A step-by-step screen of crystals that contain aluminium for a wanted volume per atom

In this example we have 16 crystals that contain aluminium and want to find one whose volume per atom is 11.87 Å³, within 0.60 Å³. The volume per atom is calculated for one candidate at a time, using PET-OMat-S in UPET 0.3.1. We already know the mean atomic mass for all candidates, and it is listed below.

| candidate | mean atomic mass (u) |
|---|---|
| ScAl4InN6 (Cm) | 29.31 |
| AlGa3SbAs2P (Cm) | 67.34 |
| Al2In3As4P (Cm) | 72.91 |
| AlGaBiP (P1) | 84.16 |
| Al2In2As3P (Pm) | 67.42 |
| VAl4HgSe8 (F-43m) | 70.80 |
| Al3As3N8 (Pm) | 29.84 |
| Sr2AlPd2 (Fdd2) | 83.01 |
| AlGa5P6 (Cm) | 46.79 |
| YAl3NiPd (P6_3/mmc) | 55.83 |
| Zr2HfAlN (Cmcm) | 80.39 |
| Al3GaB2As5P (Cm) | 48.16 |
| AlBiS3 (R3c) | 66.43 |
| Al4SbPN2 (Pmm2) | 36.08 |
| AlIn3SbN3 (Pmm2) | 66.90 |
| Al3SbAs2 (Imm2) | 58.76 |

Earlier work on crystals that contain aluminium shows a trend that helps here, since a higher mean atomic mass tends to come with a larger volume per atom. Following this trend, we can pick the next candidate more sensibly.

To get started, we calculate Al3GaB2As5P and obtain 19.58 Å³.

To bring the value down toward the target, we pick a crystal with a lower mean atomic mass, namely ScAl4InN6 with 29.31 u. It yields 11.96 Å³.

Since this result falls within the tolerance, we have found the crystal that matches 11.87 Å³, after two runs.